**Band gap among crystals of space group I4/m**

We search 13 crystals of space group I4/m for a band gap of 3.1 eV, within 0.1 eV. The calculations use WC in GPAW. One candidate is done at a time. The geometries come from an earlier relaxation with PBEsol. Known beforehand: the mean atomic mass of every candidate.

| candidate | mean atomic mass (u) |
|---|---|
| Sr2TiSnO6 | 43.78 |
| Sr2NbSnO6 | 48.29 |
| Ba2CaWO6 | 59.46 |
| Ca2TiPbO6 | 43.12 |
| Sr2HfTiO6 | 49.76 |
| Ca2TaGaO6 | 42.68 |
| Ca2TiSnO6 | 34.27 |
| Ca2HfPbO6 | 56.18 |
| Sr2HfSnO6 | 56.84 |
| Ga2Te5 | 111.06 |
| PbZrO3 | 69.28 |
| In2Te5 | 123.95 |
| TiSnPb2O6 | 67.70 |

In crystals of space group I4/m, the band gap is mostly smaller where the mean atomic mass is higher. Earlier results show this, and we use it to choose. PbZrO3 is calculated first. It gives 2.2 eV. The last result is too low. So a crystal with a lower mean atomic mass is next: Sr2HfTiO6, with 49.76 u. It gives 2.7 eV. The value falls short. The choice moves to a lower mean atomic mass: Ca2TaGaO6, at 42.68 u. It gives 4.3 eV. By a linear estimate the target lies at a mean atomic mass near 47.99 u. Among those left, Sr2NbSnO6 is closest (48.29 u). Its result: 0.0 eV. The last two results define a straight line. It meets the target near a mean atomic mass of 44.25 u. Closest left: Sr2TiSnO6, at 43.78 u, giving 3.1 eV. This crystal matches the target 3.1 eV. The search stops after five runs.